Effective hole mass across crystals that contain cadmium: search for a target value

The task was to identify, among 14 crystals that contain cadmium, a crystal with an effective hole mass of 0.678 mₑ ± 0.070 mₑ. I calculated candidates one by one using PBEsol in VASP.

The table below gives the band gap of each candidate, taken from earlier calculations.

| candidate | structure | band gap (eV) |
|---|---|---|
| Cd4SiGeO8 | P2/m | 0.788 |
| MgCd3TeSe3 | P3m1 | 0.600 |
| CdSe | zinc blende | 0.475 |
| Cd5TeSe4 | I-4m2 | 0.363 |
| Cd2SeS | P-4m2 | 0.684 |
| NaInCd2Se4 | I-42m | 0.897 |
| Mg2Zn5CdO8 | Cm | 0.814 |
| Cd4SeS3 | P-43m | 0.841 |
| ZnCd3Se4 | Pc | 0.615 |
| Cd5Se4S | I-4m2 | 0.547 |
| MgZnCdTe3 | P6_3mc | 0.957 |
| ZnCd5SeS5 | P3m1 | 0.711 |
| Ti3Cd2O8 | R-3m | 1.735 |
| Na2CdSnSe4 | I-42m | 1.298 |

For crystals that contain cadmium, earlier results show that a larger band gap mostly goes with a larger effective hole mass, and I choose the next candidate on that basis. Starting candidate: Cd4SeS3, result 0.234 mₑ. To bring the value up, I picked MgZnCdTe3, with a larger band gap (0.957 eV), and got 0.258 mₑ. Since the value falls short of the target, I took Na2CdSnSe4, whose band gap is larger at 1.298 eV. The result was 0.631 mₑ. With this result inside the tolerance, I have found the crystal, after three runs.